We look for the biaxial strain in the (0001) plane that brings the strain normal to the plane of GaBP2 (R3m) to 0.686 %, with a tolerance of 0.070 %. Each run uses PBE in VASP. For this task, you pick your runs from -2, -1, +1 and +2 % and from nothing else.

You start at −1 % and obtain 0.333 %.

The current value is too low. From physics we know that a crystal that is stretched in a plane usually gets thinner across it, so −2 % is the sensible next choice. It yields 0.671 %.

This lies within the tolerance, so the search stops.